This search goes through 12 crystals of four elements, calculating one effective hole mass at a time with PBEsol in Quantum ESPRESSO, until one comes within 0.10 mₑ of 1.18 mₑ. Earlier calculations give the minimum direct gap for every candidate, as shown in the following table.

```
candidate              minimum direct gap (eV)
ZnSiSbAs (I2_12_12_1)                     0.32
CaSc2ZrO6 (P2_1/c)                        3.29
AlGa3InAs5 (Imm2)                         0.36
Cd5TeSe2S2 (I-4m2)                        0.39
ZnBeTeSe (P3m1)                           1.31
AlGa2InAs4 (P-4m2)                        0.37
KAl2TlF8 (Cmmm)                           5.85
MgTi2GeO6 (R3)                            1.96
SiGe2SnO8 (C2)                            2.93
V2AgHO6 (R3)                              1.08
Zn3CdHgSe5 (Imm2)                         0.40
KAgB2H8 (P3m1)                            3.19
```

Among crystals of four elements, earlier results suggest that the effective hole mass is mostly larger when the minimum direct gap is larger. The search makes use of this trend. The search starts with Zn3CdHgSe5, which gives 0.12 mₑ. Since the result is below the target, we look for a larger minimum direct gap. ZnBeTeSe, at 1.31 eV, gives 0.32 mₑ. The linear estimate from the last two results is a minimum direct gap of about 5.22 eV. The closest remaining candidate is KAl2TlF8, with 5.85 eV, and it yields 1.45 mₑ. The value lies above the target. We therefore choose a crystal with a smaller minimum direct gap, namely CaSc2ZrO6 (3.29 eV), which gives 1.15 mₑ. Since this is close enough to 1.18 mₑ, we have found the crystal and stop here after four runs.